## Finding the volume per atom that gives Sb (Pm-3m) a chosen pressure

The goal here is to find the volume per atom at which Sb (Pm-3m) has a pressure of −0.4 GPa, within 0.2 GPa. We answer this with RPBE, using the unnamed plane-wave code. You may choose only among 26.981, 28.208, 29.434, 30.661, 31.554, 31.887 and 34.34 Å³, since no other settings can be run.

We start at 31.887 Å³. This gives −1.3 GPa.

To correct a value that is too low, we use the fact that a smaller volume means a higher pressure. This leads to 30.661 Å³, and the run gives 0.0 GPa.

The target is bracketed by the runs at 30.661 Å³ and 31.887 Å³. A run at 31.554 Å³, in between, gives −1.0 GPa.

Neither 30.661 Å³ nor 31.554 Å³ gives a result within the tolerance, although −0.4 GPa lies between their results and no setting exists between them. Of the two, 30.661 Å³ is closer, with 0.0 GPa. If we draw a straight line between the two results, it meets the target at about 31.02 Å³.